Which of 11 films with (10-10) faces that contain cobalt has a work function of 4.369 eV, within 0.040 eV? The work function is calculated for one candidate at a time with PBEsol in GPAW.

The table below lists the mean nearest-neighbour distance of each candidate, taken from earlier calculations.

```
candidate        crystal structure    film  mean nearest-neighbour distance (Å)
Al3CoNi2(10-10)              P-3m1  10.5 Å                                 2.41
AlCo(10-10)                   R-3m   6.2 Å                                 2.40
CoCu(10-10)              NiAs type   4.3 Å                                 2.37
CoSn(10-10)                 P6/mmm  15.1 Å                                 2.55
CoPd(10-10)              NiAs type   6.9 Å                                 2.51
Co2Cu(10-10)                 P-3m1   8.5 Å                                 2.39
CoPdSn2(10-10)               P-3m1   6.8 Å                                 2.53
HfGaCo(10-10)                P-62m   6.0 Å                                 2.48
CoNi2O3(10-10)               P-3m1   5.0 Å                                 1.82
CoTe(10-10)              NiAs type  10.0 Å                                 2.51
FeCo(10-10)                   R-3m   5.7 Å                                 2.39
```

Among films with (10-10) faces that contain cobalt, a larger mean nearest-neighbour distance has mostly gone with a smaller work function in earlier results, and the search uses this as a guide.

A first calculation, for CoPd(10-10), yields a work function of 5.097 eV.

The next candidate, CoSn(10-10), has a larger mean nearest-neighbour distance (2.55 Å), as the last result was too high. It gives 4.385 eV.

That is close enough to 4.369 eV, so the search stops after two runs.